Goal: find the pressure that gives Si4SnC5 (R3m) a lattice parameter a of 3.145 Å, to within 0.003 Å. Method: PBE in VASP. Runs are possible only at 0, 3, 6, 9 and 12 GPa.

First run: 0 GPa. Result: 3.194 Å. So far the value is too high. Physics helps here: pressure usually shortens the lattice parameters. The next run therefore uses 3 GPa and gives 3.177 Å.

Draw a straight line through the last two points. It hits the target near 8.6 GPa. The next run is at 9 GPa and gives 3.147 Å. This is within the tolerance. The search ends after three runs.

For reference, the full list of runs follows. They are in the order they were done.

| pressure (GPa) | a (Å) |
|---|---|
| 0 | 3.194 |
| 3 | 3.177 |
| 9 | 3.147 |